The question: which of 14 crystals of three elements has a transverse speed of sound of 1.8 km/s, within 0.2 km/s? The transverse speed of sound is calculated with MACE-MPA-0 in MACE, for one candidate at a time. The mean atomic mass is already known for every candidate. It is listed below.

\begin{tabular}{lrr}
\hline
candidate & structure & mean atomic mass (u) \\
\hline
Ni3Ag3Sn2 & P-6m2 & 92 \\
Sc2ZnO4 & spinel & 31 \\
AlNiRu & Cmcm & 62 \\
Zr3HfO8 & P2 & 48 \\
SrSnPb & P6\_3/mmc & 138 \\
YSc4N5 & I4/m & 34 \\
Ta3Si4Ge2 & Fmm2 & 89 \\
TiCo4Mo & F-43m & 63 \\
Ti6CN5 & C2/m & 31 \\
Co3Ni2Si10 & I4/mmm & 38 \\
ZnCdTe2 & I-42d & 108 \\
IrRuSe4 & P2\_1/c & 102 \\
HfGeO4 & P-42\_1m & 53 \\
LaTaTe4 & Cmc2\_1 & 138 \\
\hline
\end{tabular}

Among crystals of three elements, a higher mean atomic mass mostly goes with a lower transverse speed of sound. We use this to choose the next candidate.

First up is SrSnPb, with a result of 1.3 km/s.

That is too low. So we pick a crystal with a lower mean atomic mass: ZnCdTe2, whose mean atomic mass is 108 u. It gives 1.7 km/s.

This is the crystal we were looking for.